## Search over pressure for a target volume per atom in KYS2 (R-3m)

The target is a volume per atom of 25.61 Å³ for KYS2 (R-3m), within 0.08 Å³. To find the pressure that gives it, runs with PBE in ABINIT were made. At present, runs can be set up at 0, 1, 2 and 3 GPa only.

Starting at 0 GPa, the calculation yields 26.19 Å³. So far the value is too high. Since pressure lowers the volume per atom, the next setting lies on the side that corrects this, and 2 GPa gives 25.11 Å³.

Drawing a straight line through the last two results puts the target near 1.1 GPa, so the next run is at 1 GPa. It gives 25.62 Å³. The target of 25.61 Å³ is met within the tolerance, and no further runs are needed.